Here 14 crystals that contain silicon are searched for a band gap of 4.178 eV, within 0.200 eV, with one candidate at a time calculated by HSE06 in the unnamed plane-wave code. The crystal structures had been relaxed with PBEsol before these calculations. For every candidate the mean atomic mass is already known, as listed below.

| candidate | structure | mean atomic mass (u) |
|---|---|---|
| TiSi2O6 | C222 | 22.2 |
| TiSi3C4 | P3m1 | 22.5 |
| TiSiO4 | Cmmm | 23.3 |
| Mn3Si | P6_3/mmc | 48.2 |
| Fe6Si2B | P-62m | 44.7 |
| Si4GeC | P-1 | 32.8 |
| Zr2TiPtSi4 | Pm | 67.2 |
| ZrPtSi | Pnma | 104.8 |
| SrSiSb | R3 | 79.2 |
| LuScSi2O7 | C2 | 35.3 |
| Si4GeSn | P-1 | 50.6 |
| Ru2SiGe | P2_1 | 75.7 |
| SiGe | Cm | 50.4 |
| Si3SnO8 | R3m | 27.6 |

For crystals that contain silicon, earlier results indicate that the band gap is mostly smaller where the mean atomic mass is higher. The search uses this as a guide.

The first candidate is Si4GeC, and its band gap comes out as 1.057 eV.

Since the result is too low, the next candidate has a lower mean atomic mass. This is TiSi2O6, at 22.2 u, and it gives 6.024 eV.

By a linear estimate from the last two results, the target corresponds to a mean atomic mass of about 26.1 u. The closest remaining candidate, Si3SnO8 at 27.6 u, gives 5.056 eV.

No crystal was found. According to the guiding rule and the values computed so far, the wanted structure should have a mean atomic mass between 27.6 u and 32.8 u, but no untried candidate has a value in that range. The closest result was the 5.056 eV obtained for Si3SnO8.